## Screening crystals of four elements for a target band gap

Which of these 10 crystals of four elements has a band gap of 1.29 eV, within 0.20 eV? The band gap is calculated with LAK in VASP 6.6.1, one candidate at a time. The structures used here come from an earlier relaxation with PBEsol. Here is the mean atomic mass of every candidate, known beforehand:

| candidate | mean atomic mass (u) |
|---|---|
| SnPb2TeSe2 (Imm2) | 136 |
| La2ScAlO6 (I4/m) | 45 |
| SrTi2PbO6 (Fm-3m) | 49 |
| Sr4Li4AlSn3 (P3m1) | 63 |
| AlB3P2N2 (R3m) | 19 |
| ZrHfSn2O8 (P-4m2) | 53 |
| La2CdPtGe2 (P-6m2) | 122 |
| Al2GaInO6 (R3) | 33 |
| Au2PbCO (Amm2) | 126 |
| LiInAg6S4 (I222) | 75 |

For crystals of four elements, earlier results point to a rule: a higher mean atomic mass usually means a smaller band gap. That guides the choice of candidates.

The search begins with Au2PbCO, at 0.00 eV. Too low. We move to a lower mean atomic mass and try LiInAg6S4 (75 u), which gives 1.42 eV. This is the crystal the search was after, found after two runs.